We seek the thickness of a film with (100) faces at which Ca2PtO4 (Pbam) has a mean nearest-neighbour distance of 2.093 Å, to within 0.002 Å. The answer comes from PBEsol calculations run in the unnamed plane-wave code. The accessible settings are limited to 5.7, 8.6, 11.4 and 14.3 Å.

Starting at 5.7 Å, the calculation returns 2.060 Å. The opening run, at an outermost setting, returned a value below the target. All remaining candidates lie on one side of it. The search continues with 11.4 Å, which gives 2.086 Å. The direction was correct, but the step was too short. The search continues at 14.3 Å, which yields 2.093 Å. This meets the target of 2.093 Å within the tolerance. Three runs were needed in total.